Among 12 films with (010) faces that contain nitrogen, the task is to find one with a work function of 2.300 eV, within 0.060 eV. Candidates were run with PBEsol in Quantum ESPRESSO, one by one. Below, each candidate is listed with its mean nearest-neighbour distance as found in earlier calculations.

```
candidate        crystal structure    film  mean nearest-neighbour distance (Å)
Zr6CN5(010)                   Cmmm  13.7 Å                                2.235
Al2RuN3(010)                  Pmmn   6.2 Å                                2.014
TiMo3N2(010)                  Imm2   8.4 Å                                2.046
Zr2VCN2(010)                  Imm2   4.5 Å                                2.102
Zr3HfNbN5(010)                Imm2   9.0 Å                                2.186
Zr2HfN3(010)                  Immm   6.8 Å                                2.200
Ti3CN2(010)                   Immm   8.5 Å                                2.037
Zr3Hf2C2N3(010)               Immm   6.8 Å                                2.223
Hf4CN(010)                    Cmmm   7.5 Å                                2.212
HfTiN(010)                    Cmmm   7.5 Å                                2.107
ZrHfCN(010)                 P2_1/m   9.7 Å                                2.194
ZrHf2Ti2N5(010)               Imm2   6.6 Å                                2.127
```

For films with (010) faces that contain nitrogen, previous calculations suggest a simple rule: where the mean nearest-neighbour distance is larger, the work function is mostly smaller. The next candidate is picked accordingly. First in line is ZrHf2Ti2N5(010). Its work function is 2.409 eV. Too high, so we looked for a larger mean nearest-neighbour distance. The choice is Zr3HfNbN5(010), whose mean nearest-neighbour distance is 2.186 Å, and the result is 2.429 eV. Here Zr3HfNbN5(010) moved the result away from the target, against expectation from the rule of thumb. The mean nearest-neighbour distance alone does not settle it, and we go on. Since the value is too high, the next candidate should have a larger mean nearest-neighbour distance. That is Zr2HfN3(010), at 2.200 Å, and it yields 2.273 eV. Zr2HfN3(010) meets the target with 2.273 eV, after three runs.